The question addressed is which pressure gives ZnTe (zinc blende) a density of 6.03 g/cm³ to within 0.02 g/cm³. The answer comes from a series of PET-MAD-S 1.6 calculations in UPET 0.3.1. Calculations are limited to a fixed set of settings, namely 0, 1, 2, 3 and 4 GPa.

The first run, at 3 GPa, gives 5.94 g/cm³. It is known that pressure raises the density. With the value so far too low, the workflow continues on the side this indicates and calculates 4 GPa, which yields 6.04 g/cm³. The result is within the tolerance, so the workflow accepts it and stops the search.